**Setting the pressure to reach a target lattice parameter c in Si2N2O (Cmc2_1)**

At which pressure does the lattice parameter c of Si2N2O (Cmc2_1) come to 4.8198 Å, within 0.0100 Å? We answered this with PBEsol calculations in Quantum ESPRESSO. Only 0, 4, 8 and 16 GPa are available as settings for the runs.

At 0 GPa, the result is 4.8670 Å. It is known that pressure usually shortens the lattice parameters. The result so far was too high, so the next setting was 8 GPa. This gave 4.7650 Å. The linear estimate is 3.7 GPa. The nearest setting we can use is 4 GPa. It gives 4.8165 Å. The result is close enough to 4.8198 Å, so no further runs were needed.